To find the biaxial strain in the (001) plane at which the mean nearest-neighbour distance of AlGa3SbAs2P (Pm) comes to 2.452 Å (within 0.001 Å), I did a series of GFN1-xTB calculations with tblite 0.8.0. Only -1.5, -0.75, 0, +0.75 and +1.5 % are available as settings for these runs.

The first run, at 0 %, gave 2.459 Å. With the current value too high, and given that stretching a crystal usually moves its atoms apart, the sensible next step was -0.75 %. It produced 2.452 Å. The target is met at -0.75 %, with 2.452 Å, and the search took two runs.